Dependence of the volume per atom of C (diamond) on biaxial strain in the (001) plane

Aim: to find the biaxial strain in the (001) plane at which the volume per atom of C (diamond) reaches 5.74 Å³, within 0.02 Å³. Method: PBEsol calculations in Quantum ESPRESSO. No setting other than -2.4, -1.2, 0, +1.2 and +2.4 % can be used in the runs.

The first run is made at -1.2 % and gives 5.49 Å³. The current result is too low. It is known that stretching a crystal usually gives it more volume, so the search moves to 0 %, where the value is 5.61 Å³. The last two runs, joined by a straight line, place the target at about +1.3 %. At +1.2 %, the nearest setting available, the result is 5.73 Å³. The result agrees with the target of 5.74 Å³ to within the tolerance, so the search is complete after three runs.